### A search among crystals of space group P-3m1 that contain bismuth for a chosen longitudinal speed of sound

Calculations with PBEsol in VASP were made, one candidate at a time, to find which of 11 crystals of space group P-3m1 that contain bismuth reached a longitudinal speed of sound of 3.25 km/s, within 0.06 km/s. The following table lists the known mean atomic mass of each candidate.

| candidate | mean atomic mass (u) |
|---|---|
| YBiO3 | 69 |
| CaMg2Bi2 | 101 |
| Bi2SO2 | 96 |
| Bi2O3 | 93 |
| GaAu2BiO4 | 92 |
| SrCd2Bi2 | 146 |
| Ca3Bi2 | 108 |
| NaLi2LaBi2 | 99 |
| SrMg2Bi2 | 111 |
| BaMg2Bi2 | 121 |
| Sr2CaBi2 | 127 |

Earlier results for crystals of space group P-3m1 that contain bismuth showed that those with a higher mean atomic mass mostly had a lower longitudinal speed of sound, and this guided the choice of candidates.

1. The calculation for Sr2CaBi2, the first candidate, gave 2.92 km/s.
2. This was too low, so a crystal with a lower mean atomic mass was tried next: SrMg2Bi2, with a mean atomic mass of 111 u. It gave 3.40 km/s.
3. A straight line through the last two results placed the target at a mean atomic mass of about 116 u. Of the remaining candidates, BaMg2Bi2 came nearest, with 121 u, and gave 3.29 km/s.

It was thus the crystal the search had aimed at, and no further candidates were examined.